# Tuning the volume per atom of LiPN2 (I-42d) by biaxial strain in the (001) plane

At which biaxial strain in the (001) plane does the volume per atom of LiPN2 (I-42d) reach 9.59 Å³, within 0.01 Å³? Calculations with PBE in SIESTA 5.4.2 answer this. Calculations can be done at -1.5, -1, -0.5 and 0 % and at no other setting.

At 0 %, the first run gives 9.66 Å³. It is known that stretching a crystal usually gives it more volume. With the current value too high, the search continues at −1 %, which yields 9.59 Å³. With this value the target of 9.59 Å³ is met, and no further run is needed.